At what pressure does the band gap of Mg2AsBr (R3m) come to 0.396 eV, within 0.003 eV? Calculations with vdW-DF-cx in SIESTA 5.4.2 answer this. Values exist only at 0, 2, 4, 6 and 8 GPa, with no intermediate settings.

The search starts at 0 GPa, with 0.195 eV. With the first run at the end of the range already too low, the remaining candidates lie on one side. Of these, 4 GPa comes next and gives 0.348 eV. A straight line through the last two runs reaches the target at about 5.3 GPa, and the nearest available setting, 6 GPa, gives 0.388 eV. A further step, to 8 GPa, yields 0.395 eV. This meets the target within the tolerance and concludes the search.